For GaP (zinc blende), where does the volume per atom hit 20.319 Å³, to within 0.030 Å³, as we vary the biaxial strain in the (001) plane? We find out with PBEsol in VASP 6.6.1. We're limited here, because the only settings available for a run are -0.8, 0, +0.8 and +1.6 %.

We start at 0 %, which gives 20.071 Å³. What we have so far is too low. Physics helps here: stretching a crystal usually gives it more volume. Following that, the next setting is +0.8 %, and it gives 20.247 Å³.

That moved the right way but not far enough, so we go further, to +1.6 %, and get 20.419 Å³. What we end up with is a target, 20.319 Å³, caught between +0.8 % and +1.6 %, two adjacent settings whose results both miss it by more than the tolerance. Of the two, +0.8 % comes closer, giving 20.247 Å³, and a linear estimate between them places the target at about +1.13 %.